Finding the thickness of a film with (100) faces that gives CrO2 (P4_2/mnm) a target work function

We search for the thickness of a film with (100) faces that brings the work function of CrO2 (P4_2/mnm) to 7.011 eV ± 0.010 eV. All runs use rev-vdW-DF2+U in VASP. The geometries used here come from a prior r2SCAN relaxation. Only the settings 4.4, 6.6, 8.8 and 11 Å can be used.

We start at 6.6 Å. The result is 6.970 eV. This is too low. One run does not show which way to go, so a second run is made at 4.4 Å. It gives 6.684 eV. The step increased the distance to the target. A run at 8.8 Å, in the other direction, gives 7.009 eV. The target is met within the tolerance, and the search is complete.